We search 12 crystals that contain zirconium for one with a formation energy of −0.5566 eV/atom, within 0.0500 eV/atom. One candidate at a time is calculated with revPBE in SIESTA. Earlier calculations give the volume per atom of each candidate, as listed below.

| candidate | volume per atom (Å³) |
|---|---|
| ZrHfTi6N8 (Amm2) | 10.5 |
| Zr2GeSn (P3m1) | 24.9 |
| ZrTaC2 (R-3m) | 12.1 |
| ZrHfTaN3 (P2_1/m) | 11.7 |
| ZrPt (CsCl type) | 19.0 |
| ZrGeN2 (R-3m) | 13.4 |
| ZrTaSi4 (Amm2) | 16.1 |
| ZrGeO4 (I4_1/a) | 11.0 |
| Zr3N4 (Fd-3m) | 13.9 |
| ZrHf2N4 (spinel) | 13.6 |
| Zr3Ti2N5 (Immm) | 11.4 |
| ZrTiN2 (R-3m) | 11.1 |

For crystals that contain zirconium, earlier results give a useful rule: when the volume per atom is larger, the formation energy is mostly higher too. The choice below follows this rule.

The first candidate is ZrHf2N4. Its formation energy comes out as −1.7101 eV/atom. This is too low, so the next candidate should have a larger volume per atom. We take ZrPt, whose volume per atom is 19.0 Å³. It gives −0.9326 eV/atom. To raise the result, we choose a larger volume per atom. The candidate Zr2GeSn (24.9 Å³) gives 0.0022 eV/atom. The search stops after three runs without a result. According to the results so far and the guiding rule, the volume per atom of the wanted crystal should lie between 19.0 Å³ and 24.9 Å³. No candidate left untried lies within this interval. The closest value came from ZrPt: −0.9326 eV/atom.